We had 14 crystals of three elements and wanted one with a shear modulus of 159.9 GPa, give or take 5.0 GPa. Each candidate took its own PET-OMAD-S calculation in UPET, one after the other.

Earlier calculations had already given us the volume per atom of all the candidates. They are listed here.

\begin{tabular}{lrr}
\hline
candidate & structure & volume per atom (Å³) \\
\hline
Mo2Si3Ge & Amm2 & 13.7 \\
TaVN2 & P-6 & 10.2 \\
ScSbS2 & C2/c & 22.9 \\
MoSiC2 & Ima2 & 11.5 \\
K2AuSb & Cmcm & 32.6 \\
Al2SbP & P-4m2 & 24.4 \\
Al5Sb4As & R3m & 27.8 \\
LaSb2As3 & P-6m2 & 25.8 \\
ScNb3Re2 & Imm2 & 17.7 \\
HfWS4 & Cmmm & 19.9 \\
Ga2In3As5 & Cm & 25.9 \\
Y3CuAu2 & P-3m1 & 21.7 \\
Sc3InN4 & Cmmm & 11.5 \\
LiYS2 & R-3m & 19.6 \\
\hline
\end{tabular}

The choice was guided by earlier results for crystals of three elements, where those with a larger volume per atom mostly had a lower shear modulus. The search began with MoSiC2, at 75.6 GPa. With the result below the target, we chose TaVN2, which had a smaller volume per atom at 10.2 Å³, and got 163.0 GPa. That matched the target of 159.9 GPa, and the search ended after two runs.